The question was which of 11 crystals that contain tungsten has a maximum zone-centre phonon frequency without LO shift of 379.92 cm⁻¹, within 20.00 cm⁻¹. The maximum zone-centre phonon frequency without LO shift had to be calculated with SevenNet-0 in SevenNet 0.13.0 for one candidate at a time.

Earlier calculations provide the volume per atom for all of the candidates, which I list here.

```
candidate  structure  volume per atom (Å³)
TaWCN           P3m1                10.928
Ti2TaCo8W        R3m                12.334
WSiC2           P3m1                11.537
W3Mo2C5           Cm                10.533
WMo6             R-3                15.962
W2MoSi6         C222                13.618
TiWSi2        Pmc2_1                14.513
CoNi3W8        Pm-3m                15.896
ScCuW2O8          P2                11.930
HfWN            P3m1                13.663
HfW2MoN2        P4mm                12.650
```

To choose the next candidate, I relied on earlier results for crystals that contain tungsten: those with a larger volume per atom mostly show a lower maximum zone-centre phonon frequency without LO shift.

1. The first candidate was WMo6, for which the maximum zone-centre phonon frequency without LO shift came out as 165.31 cm⁻¹.
2. To bring the value up, the next crystal needed a smaller volume per atom. I took HfWN, with 13.663 Å³, and the result was 501.10 cm⁻¹.
3. On a straight line through the two latest results, the target corresponds to a volume per atom of about 14.493 Å³. Among the remaining crystals, TiWSi2 is closest at 14.513 Å³. It gave 390.96 cm⁻¹.

The search can stop here, as this crystal matches the target value, 379.92 cm⁻¹.